This search looked for the biaxial strain in the (0001) plane that gave Sc2InN3 (P-3m1) a volume per atom of 11.992 Å³, within 0.030 Å³. The volume per atom was calculated with r2SCAN+D3(BJ), using the unnamed code. We were able to run the calculations at 0, +1, +2 and +3 % and at no other settings.

At +3 %, the first calculation gave 12.188 Å³.
At this point the value was too high. From physics, stretching a crystal usually gives it more volume. Following this, +2 % was run next and gave 12.012 Å³.
This met the target of 11.992 Å³ within the tolerance, so the search was complete.